Finding the biaxial strain in the (110) plane at which SiC (zinc blende) reaches a target minimum direct gap

For SiC (zinc blende), a minimum direct gap of 6.460 eV is wanted, within 0.010 eV. The biaxial strain in the (110) plane that gives it is found from PBE0 calculations in VASP 6.6.1. Before these calculations, the structures had been relaxed with PBEsol. Available settings: -2.25, -1.5, -0.75 and 0 %. No other settings can be run.

First, −2.25 % is tried. It gives 6.216 eV. Too low a value was returned by the first run. That run had been made at an extreme setting. For this reason the remaining candidates all lie on one side, and −1.5 % is taken next. The result is 6.327 eV. The last two runs are joined by a straight line. It meets the target at about −0.60 %. At −0.75 %, the nearest setting, 6.418 eV is found. Moving on in the same direction, 0 % is tried. It gives 6.491 eV. Between −0.75 % and 0 %, no further settings are available. The target of 6.460 eV falls between their results, but neither is within the tolerance. The closer value, 6.491 eV, is given by 0 %. By a straight line between the two results, the target would be reached at about −0.32 %.